## Screening of crystals that contain aluminium for a target minimum direct gap

Among 11 crystals that contain aluminium, a crystal with a minimum direct gap of 1.914 eV, within 0.100 eV, was sought. The minimum direct gap was calculated for one candidate at a time with r2SCAN in VASP 6.6.1. Structural relaxation was carried out beforehand with PBEsol. For all candidates, the mean atomic mass is already known and is given in the following table.

\begin{tabular}{lr}
\hline
candidate & mean atomic mass (u) \\
\hline
Al2Ga2SnO8 (C2/m) & 33.9 \\
Al2Ga2SbAs3 (Amm2) & 67.5 \\
Sc2AlInN4 (P2/m) & 36.0 \\
ScAlN2 (Pm) & 25.0 \\
Sc2AlInN4 (R-3m) & 36.0 \\
AlSnBrN2 (I-4m2) & 50.7 \\
ScAl3N4 (P3m1) & 22.7 \\
Al3GaO6 (R-3) & 24.7 \\
AlBiSe3 (R3c) & 94.6 \\
Al7InN8 (P4/mmm) & 26.0 \\
AlBiO4 (P3\_221) & 50.0 \\
\hline
\end{tabular}

Among crystals that contain aluminium, a higher mean atomic mass has mostly gone with a smaller minimum direct gap in earlier results, and the selection was made accordingly.

The search starts with AlBiSe3, which gives 1.495 eV. Since the value falls short of the target, Al2Ga2SbAs3 was taken next because of its lower mean atomic mass of 67.5 u. The result is 0.708 eV. Al2Ga2SbAs3 moved the result away from the target. The mean atomic mass thus does not fully govern the outcome, and the search was continued. To raise the result, a candidate with a lower mean atomic mass was selected: AlBiO4, with 50.0 u. It gives 1.709 eV. This is below the target, so a crystal with a lower mean atomic mass was chosen next: Sc2AlInN4 (P2/m), whose mean atomic mass is 36.0 u. It gives 1.945 eV. With this result within the tolerance, the search is complete. It required four runs.